Which of 14 crystals that contain magnesium has a minimum direct gap of 5.390 eV, within 0.200 eV? The minimum direct gap is calculated with HSE06 in the unnamed code, one candidate at a time. All calculations used structures relaxed beforehand with LDA.

The mean atomic mass of each candidate is known in advance:

\begin{tabular}{lr}
\hline
candidate & mean atomic mass (u) \\
\hline
MgIn2SiO6 (I4/m) & 37.80 \\
MgMoN2 (P6\_3/mmc) & 37.07 \\
MgSiO3 (R-3) & 20.08 \\
MgSnN2 (R3m) & 42.76 \\
MgO (wurtzite) & 20.15 \\
Mg2CdHg2Te3S2 (Cm) & 100.91 \\
MgGeO3 (R-3) & 28.99 \\
MgTiO3 (R-3) & 24.03 \\
MgZn3Cd2Se6 (P31m) & 76.59 \\
MgSnO3 (R-3) & 38.20 \\
MgZn3Sn2Se6 (P31m) & 77.64 \\
MgZn3Pb2Se6 (P31m) & 92.39 \\
MgZn3Hg2Se6 (P31m) & 91.29 \\
MgZn3Be2Se6 (P31m) & 59.36 \\
\hline
\end{tabular}

For crystals that contain magnesium, earlier results indicate that the minimum direct gap is mostly smaller where the mean atomic mass is higher. The choice of candidates follows this trend.

Candidate 1, MgSiO3, yields 8.538 eV. The result exceeds the target. Moving to a higher mean atomic mass, we take MgZn3Be2Se6 (59.36 u), which gives 3.443 eV. From a straight line through the last two points, the target lies at a mean atomic mass of about 44.35 u, so MgSnN2, the nearest remaining candidate at 42.76 u, is next and gives 0.854 eV. The result for MgSnN2 departs from the expected trend, which shows that the mean atomic mass is only a rough guide. The search proceeds. Since the value is below the target, the next candidate has a lower mean atomic mass: MgO at 20.15 u, giving 5.279 eV. With this result the crystal in question is found, after four runs.